## Finding the biaxial strain in the (001) plane that gives Na6AsPSe8 (P-4) the wanted in-plane stress

The question was at which biaxial strain in the (001) plane the in-plane stress of Na6AsPSe8 (P-4) reached -0.289 GPa, within 0.060 GPa. I answered it with calculations using PBEsol in GPAW. The set of settings open to calculation was -1.5, -0.75, +0.75 and +1.5 %, and nothing else.

Starting at -1.5 %, I got -0.630 GPa. With the result too low, I used the fact that more stretching needs more tensile stress to pick the side of the next step. -0.75 % gave -0.320 GPa. The result was within the tolerance, which ended the search after two runs.